We search 10 crystals of space group I-4 for a band gap of 1.687 eV, within 0.200 eV, running r2SCAN in VASP 6.6.1 on a single candidate at each step. Earlier calculations provide the following values of the formation energy for the candidates.

| candidate | formation energy (eV/atom) |
|---|---|
| AlInCdTe4 | -0.55 |
| HfSiGeSnO8 | -2.59 |
| TiSiO4 | -3.13 |
| CdHg4Te4Se | -0.27 |
| ScZn2PN4 | -0.92 |
| ZnGa2Te4 | -0.47 |
| Ag2HgI4 | -0.47 |
| ZnCdSi2Bi4 | 0.21 |
| AlPO4 | -2.92 |
| Zn4HgTe5 | -0.49 |

Among crystals of space group I-4, a higher formation energy mostly goes with a smaller band gap, according to earlier results. The search uses this to choose among the candidates.

First, we calculate ZnGa2Te4 and obtain 1.472 eV.

This is too low, so the next candidate has a lower formation energy: AlInCdTe4, at -0.55 eV/atom. It gives 1.785 eV.

With this result, the crystal matches the target, and the search finishes.